# Searching crystals of two elements for a wanted maximum zone-centre phonon frequency without LO shift

In this exercise, the maximum zone-centre phonon frequency without LO shift of 14 crystals of two elements is calculated one at a time with PET-OMat-S in UPET 0.3.1 until one comes within 10.00 cm⁻¹ of 615.94 cm⁻¹.

Before starting, look at the volume per atom of the candidates, which earlier calculations provide:

| candidate | volume per atom (Å³) |
|---|---|
| In2Pt (antifluorite) | 22.54 |
| Ta2Mo (P-3m1) | 17.37 |
| NiMo2 (fluorite) | 15.76 |
| NaAu2 (P6/mmm) | 19.72 |
| Mg5Hg (P2/m) | 22.25 |
| CoW (CsCl type) | 13.57 |
| ScSb (rock salt) | 25.59 |
| Ir3Ru4 (R-3m) | 14.10 |
| Co7Cu (Cmm2) | 10.93 |
| VFe (CsCl type) | 11.91 |
| WC (WC type) | 10.57 |
| PtRu7 (Im-3m) | 14.49 |
| TaN (rock salt) | 10.78 |
| Th2Pd (I4/mcm) | 26.76 |

To pick the next candidate, we use a trend seen in earlier results for crystals of two elements: a larger volume per atom mostly comes with a lower maximum zone-centre phonon frequency without LO shift.

First, Mg5Hg is calculated, giving 253.52 cm⁻¹.

Too low. A smaller volume per atom is needed, so WC (10.57 Å³) is next, giving 613.09 cm⁻¹.

That is within the tolerance, so this crystal is the answer, found after two runs.